## Change in volume per atom as a selection criterion for silver-doped crystals

Among 11 silver-doped crystals we look for a crystal whose change in volume per atom is 0.42 % to within 0.10 %. Each candidate is calculated separately with MACE-MPA-0, using MACE.

For each candidate, the table lists the distance to the site's neighbours obtained in earlier calculations.

```
candidate  crystal structure                                                                defect  mean distance to neighbours (Å)
SiGeO4                  Cmmm  Ag-doped, −2.25% biaxial strain in the (001) plane, cell of 24 atoms                             2.00
Sr2HfRuO6               C2/m                                            Ag-doped, cell of 40 atoms                             2.92
ZnTe                wurtzite                                            Ag-doped, cell of 36 atoms                             2.78
MgScGaO4                 R3m                                            Ag-doped, cell of 28 atoms                             2.22
TiPtSi2                   Pm                                            Ag-doped, cell of 32 atoms                             2.74
SrCu2O2             I4_1/amd                                            Ag-doped, cell of 30 atoms                             2.83
BiFeO3                   R3c                                            Ag-doped, cell of 40 atoms                             2.28
PtIrMo6                 Pm-3                                            Ag-doped, cell of 32 atoms                             2.82
AlMo3                  Pm-3n                                            Ag-doped, cell of 32 atoms                             2.82
LiMg2                  P-3m1                                            Ag-doped, cell of 24 atoms                             3.11
Si3GeO8                 Immm                                            Ag-doped, cell of 36 atoms                             2.02
```

For silver-doped crystals, earlier results suggest that a larger distance to the site's neighbours usually comes with a smaller change in volume per atom, so the choice follows that trend.

The calculation for Ag-doped Si3GeO8, the first candidate, gives a change in volume per atom of 3.56 %. This is too high, so a crystal with a larger distance to the site's neighbours is taken next: Ag-doped PtIrMo6, with 2.82 Å. It gives 0.36 %. With a result this close to 0.42 %, this crystal is the one looked for, and the search is complete.